For Si2GeO6 (C222), we want a lattice parameter a of 5.1195 Å (within 0.0070 Å) and ask which pressure gives it. Calculations with PBE in GPAW were used to find out. The calculations could be done at 0, 3, 6 and 12 GPa only.

The run at 0 GPa comes out at 5.1973 Å. Our current value is too high. From physics we expect that pressure usually shortens the lattice parameters. Following that, we chose 3 GPa, and it gave 5.1589 Å. From a straight line through the last two runs we expect the target at about 6.1 GPa. The nearest setting is 6 GPa, giving 5.1229 Å. That is within the tolerance, so the search stops here.